# Which of the crystals that contain hafnium comes closest to the wanted band gap

Candidates from a set of 10 crystals that contain hafnium are calculated in turn, with r2SCAN in VASP 6.6.1, until one has a band gap within 0.1 eV of 2.3 eV.

Earlier calculations provide the following mean nearest-neighbour distance for the candidates.

| candidate | mean nearest-neighbour distance (Å) |
|---|---|
| CsScHf2O6 (Amm2) | 2.11 |
| Hf3Cu4Ge2 (P-62m) | 2.51 |
| HfAg2PbO4 (P-6m2) | 2.16 |
| HfTi2WSi4 (Pm) | 2.49 |
| HfSi2C3 (P6_3mc) | 1.93 |
| Hf2Ti2NbC5 (R3m) | 2.23 |
| HfSnSO3 (Cm) | 2.12 |
| HfNb2N3 (P2/m) | 2.20 |
| Hf2NbO6 (P-3m1) | 2.17 |
| HfGe3O8 (P2/m) | 1.91 |

Previous results for crystals that contain hafnium relate the two properties. Those with a larger mean nearest-neighbour distance mostly have a smaller band gap, and this directs the choice. The first candidate is HfNb2N3. Its band gap comes out as 0.0 eV. A value below the target calls for a smaller mean nearest-neighbour distance. The choice is HfGe3O8, whose mean nearest-neighbour distance is 1.91 Å, and its result is 2.3 eV. The result matches the target of 2.3 eV within the tolerance. This crystal is the one looked for.